### Among crystals that contain bismuth, a crystal with the wanted volume per atom

Goal: find, among 10 crystals that contain bismuth, a crystal whose volume per atom is 23.6 Å³ give or take 0.9 Å³. Method: PET-OMat-S, code: UPET 0.3.1, one crystal per run.

The candidates and their known mean atomic mass are listed in the table below.

| candidate | mean atomic mass (u) |
|---|---|
| KGe2BiP4 (I-4) | 64.65 |
| Al3BiSbAs (P3m1) | 81.10 |
| La2BiSb (P4/mmm) | 152.14 |
| InAu4Bi (R3) | 185.28 |
| BaSrBi2O6 (Cm) | 73.89 |
| Mn2NiAuBi2 (R3m) | 130.58 |
| GaIn2Bi3 (I-4m2) | 154.38 |
| GaIn3Bi4 (P-43m) | 156.26 |
| AlFeBiAsO6 (R3) | 46.27 |
| Ti4Al2BiSb (Pmm2) | 72.02 |

Earlier results for crystals that contain bismuth show that those with a higher mean atomic mass mostly have a larger volume per atom. We use this to guide the choice among the candidates.

We start with GaIn3Bi4, which gives 38.8 Å³. The result is above the target. We move to a lower mean atomic mass and pick BaSrBi2O6 (73.89 u), which gives 16.7 Å³. Below target, so we go to Mn2NiAuBi2, whose mean atomic mass is higher at 130.58 u. Result: 21.4 Å³. Drawing a straight line through the last two points, we expect the target near a mean atomic mass of 157.12 u. So we take GaIn2Bi3 (154.38 u) and get 38.2 Å³. That is too high, so next we take a crystal with a lower mean atomic mass: La2BiSb, whose mean atomic mass is 152.14 u. It gives 36.0 Å³. End of search, five runs in total. To reach 23.6 Å³, the crystal would need a mean atomic mass between 130.58 u and 152.14 u, as both the results and the search rule indicate. None of the remaining untried candidates lies there. The closest value we obtained was 21.4 Å³, for Mn2NiAuBi2.